Finding the strain along [0001] under uniaxial stress that gives SrMg2As2 (P-3m1) a desired band gap

For SrMg2As2 (P-3m1), the strain along [0001] under uniaxial stress is sought at which its band gap comes to 1.38 eV, within 0.01 eV, by means of PBEsol calculations performed with PySCF 2.15.1. Calculations are available only at 0, +1.5, +3 and +4.5 %, so the answer can be given only in terms of these settings.

The search begins at +4.5 %, where the calculation yields 1.16 eV.

The opening run used a setting at the limit of the range, and its value turned out to be too low. This left only one side of the range open, so the search moved on to +1.5 %, where the value was 1.38 eV. With this value inside the tolerance, the search is complete, having taken two runs in total.